This search uses PBEsol in the unnamed plane-wave code to find the strain along [100] under uniaxial stress at which Si3C2 (Cm) reaches a mean nearest-neighbour distance of 1.819 Å within 0.001 Å. The calculations can only be run at the following settings: -3.6, -2.4, -1.2 and 0 %.

We begin at -2.4 % and obtain 1.824 Å. The result so far is too high. Since stretching a crystal usually moves its atoms apart, the next setting should lie on the side that corrects this, so we ran -3.6 %, which gave 1.819 Å. That is close enough to the target of 1.819 Å, and no further runs were needed. In total the search took two runs.